**Tuning the minimum direct gap of RuAs2 (Pnnm) by pressure**

At which pressure does the minimum direct gap of RuAs2 (Pnnm) reach 1.49 eV, within 0.01 eV? This is determined by calculations with HSEsol in VASP. Geometries: relaxed earlier with PBEsol. The available settings are limited to 0, 4, 8 and 16 GPa.

The search begins at 0 GPa, which gives 1.40 eV. 4 GPa was chosen next, because the first run, made at one end of the range, had given a value that was too low and left settings on only one side. It gave 1.43 eV. Right direction, too short a step. A run further on, at 8 GPa, gives 1.45 eV. The linear estimate is about 16.0 GPa. Nearest setting: 16 GPa. Result: 1.50 eV. This meets the target of 1.49 eV within the tolerance. No further runs were made.